Using optB88-vdW in CP2K, I searched for the biaxial strain in the (0001) plane that gives WMoS4 (P-6m2) a band gap of 0.87 eV, within 0.02 eV. The crystal structures had been relaxed with PBE+D3(BJ) before these calculations. The available settings are -3, -1.5, 0, +1.5 and +3 %, and I have no runs between them.

I start at 0 %, which gives 0.80 eV.

As the value is too low and one run leaves the direction open, my second run is at -3 %, with 0.88 eV.

This result is within the tolerance, which ends the search after two runs.

Interpolating between the runs, I estimate that exactly 0.87 eV lies at about -2.62 %.